**Search over biaxial strain in the (001) plane for a target mean nearest-neighbour distance in In5As4P (I-4m2)**

We search for the biaxial strain in the (001) plane at which the mean nearest-neighbour distance of In5As4P (I-4m2) reaches 2.65 Å within 0.01 Å, computing each run with PBE in VASP. We restrict the calculations to the settings 0, +1.5, +3 and +4.5 %, since the setup admits no others.

We start at +3 % and obtain 2.68 Å.

So far the value is too high. We know that stretching a crystal usually moves its atoms apart. The next run therefore uses 0 % and returns 2.65 Å.

This lies within the tolerance, and the search ends after two runs.